The task in this exercise is to find the thickness of a film with (0001) faces that brings the band gap of ZnSnO3 (R-3) to 2.5 eV, to within 0.1 eV, using PBEsol as implemented in Quantum ESPRESSO. Calculations are available only at the following settings: 4.7, 9.4, 14 and 18.7 Å.

At 18.7 Å, the first result is 1.7 eV. Since the opening run sat at an end of the available settings and fell short of the target, the search can move in one direction only. The next candidate is 9.4 Å, which yields 2.1 eV. The direction was right, the distance too short. Going on to 4.7 Å yields 2.5 eV. With this result inside the tolerance, the search ends after three runs.